We look for the thickness of a film with (10-10) faces at which the band gap of CdS (wurtzite) reaches 1.66 eV, within 0.02 eV, using PBE+D3 in PySCF 2.15.1. The structures had been relaxed beforehand with PBE. Only the settings 7.3, 10.9, 14.5 and 18.2 Å are available for runs.

We start at 10.9 Å and obtain 1.48 eV. That is too low, and one run does not show which way to go, so a second run follows at 14.5 Å. It gives 1.37 eV. Since the value moved away, we try 7.3 Å instead, which yields 1.66 eV. That is close enough to the target of 1.66 eV, and the search stops here.